# Mean nearest-neighbour distance of Cs3RbPt2Cl12 (P-4m2) as a function of shear strain between [001] and [100]

At which shear strain between [001] and [100] does the mean nearest-neighbour distance of Cs3RbPt2Cl12 (P-4m2) come to 2.645 Å, within 0.001 Å? The question is addressed by calculations with PBE, carried out in VASP. Runs can be carried out at 0, +2.25, +4.5 and +6.75 %, and at no other settings.

For the first run, at +4.5 %, the value obtained is 2.638 Å.

With the result below the target and no direction yet known, a second run at +2.25 % is needed. It gives 2.645 Å. The result is close enough to the target value of 2.645 Å, so the search ends after two runs.